The goal is an elastic constant C13 of 46 GPa, within 1 GPa. We test 10 crystals of space group P3m1 that contain arsenic one by one, using SevenNet-0 in SevenNet. The volume per atom of the candidates, from earlier calculations, is listed below.

| candidate | volume per atom (Å³) |
|---|---|
| TiGaInAs3 | 25.60 |
| In3SbAs2 | 31.91 |
| Al2GaBAs4 | 21.00 |
| Al3AsP2 | 21.64 |
| AlGaBAs3 | 20.00 |
| In6AsP5 | 26.82 |
| GaIn2As2P | 26.58 |
| AlBAsN | 12.61 |
| In2BAs3 | 23.75 |
| GaInBAs3 | 21.79 |

The choice follows a trend from earlier results for crystals of space group P3m1 that contain arsenic: where the volume per atom is larger, the elastic constant C13 is mostly lower.

1. For In6AsP5, the first candidate, the elastic constant C13 is 35 GPa.
2. Since the value is too low, we try TiGaInAs3. Its volume per atom of 25.60 Å³ is smaller. The result is 34 GPa.
3. For TiGaInAs3, the value went the wrong way. The volume per atom alone does not decide the result. We continue. Since the value is too low, we try GaInBAs3. Its volume per atom of 21.79 Å³ is smaller. The result is 44 GPa.
4. By a straight line through the last two points, the target lies near a volume per atom of 21.03 Å³. We take Al2GaBAs4, with 21.00 Å³, and obtain 42 GPa.
5. The result for Al2GaBAs4 moved away from the target, against the rule of thumb. So volume per atom is not all that counts. The search goes on. Since the value is too low, we try AlGaBAs3. Its volume per atom of 20.00 Å³ is smaller. The result is 46 GPa.

The result is close enough to 46 GPa, so this is the crystal looked for.